Goal: a density of states near the Fermi level of 0.775 states/eV per atom, with a tolerance of 0.040 states/eV per atom. Candidates: 13 crystals of space group P6_3/mmc. Method: r2SCAN+rVV10 in the unnamed plane-wave code, one crystal per run.

Below, the mean nearest-neighbour distance of each candidate, taken from earlier calculations.

```
candidate  mean nearest-neighbour distance (Å)
Mn3Ir                                   2.4293
Hf2InN                                  2.4462
ReTe2                                   2.6869
TaSe2                                   2.5937
NbRu3                                   2.6942
Cu3Ge                                   2.5591
Al3Co                                   2.4118
Rh                                      2.6793
TaS2                                    2.4684
MgSc2N                                  2.4701
Cr2AlN                                  2.1728
IrRu3                                   2.6454
CoRe3                                   2.6526
```

Earlier results for crystals of space group P6_3/mmc show that a larger mean nearest-neighbour distance mostly goes with a higher density of states near the Fermi level. This guides the choice. To begin, Al3Co was calculated. It gives 0.175 states/eV per atom. Below target, so IrRu3 is chosen for its larger mean nearest-neighbour distance of 2.6454 Å. It yields 0.830 states/eV per atom. Too high. A crystal with a smaller mean nearest-neighbour distance comes next: Cu3Ge, at 2.5591 Å. It gives 0.266 states/eV per atom. The last result is below the target, so the search moves to a larger mean nearest-neighbour distance. TaSe2, with 2.5937 Å, gives 0.766 states/eV per atom. With this result, the crystal sought is identified.